I want to find the share of Ta replaced by Ag at which Ta5W3 (Im-3m) has a volume per atom of 17.049 Å³, within 0.010 Å³. For this, I run EAM calculations in LAMMPS. The protocol allows runs at 0, 60, 80 and 100 % and at no other settings.

I begin with a run at 100 % and obtain 16.696 Å³. 80 % is my second choice: the first run sat at one end of the available settings and returned a value that was too low, so the remaining options all lie on one side. The run with 80 % gives 16.785 Å³. The linear estimate from the last two runs is about 21 %. The closest setting is 0 %. It gives 17.049 Å³. With this the target is met, and I close the search after three runs.